Target: mean nearest-neighbour distance of Li2HfPbSe4 (Pmm2) equal to 2.6893 Å within 0.0020 Å, varying pressure. Method PBEsol, code Quantum ESPRESSO. The setting can only take the values 0, 1, 2 and 3 GPa.

At 0 GPa the result is 2.6945 Å. Current result: too high. Pressure usually brings the atoms closer together, so the correction points one way, and 1 GPa is the next run. It gives 2.6894 Å. The target was 2.6893 Å, and this result is within the tolerance, which ends the search.